The mean nearest-neighbour distance of YAl3Ga2N6 (P3m1) is calculated at several values of biaxial strain in the (0001) plane with PET-OMat-S in UPET, until it reaches 2.104 Å to within 0.002 Å. The settings open to calculation are limited to -3.6, -2.4, -1.2 and 0 %.

A first run at -2.4 % yields 2.089 Å. At this stage the result is too low. It is known that stretching a crystal usually moves its atoms apart, so the search moved to 0 %, which gave 2.120 Å. The last two runs, joined by a straight line, reach the target at approximately -1.2 %. The next run is therefore at -1.2 %, which gives 2.105 Å. That is close enough to the target of 2.104 Å, and the search stops after three runs.